Target: a volume per atom of 7.56 Å³ for SiO2 (rutile), within 0.01 Å³. To get there, the strain along [100] under uniaxial stress is changed and each run is calculated in LAMMPS 22 Jul 2025 with BKS. Runs can be done only at -1.6, -0.8, 0, +0.8 and +1.6 %.

At 0 % the result is 7.63 Å³. So far the value is too high. Known from physics: stretching a crystal usually gives it more volume. Next run uses −1.6 % and gives 7.57 Å³. This meets the target of 7.56 Å³. Search ends.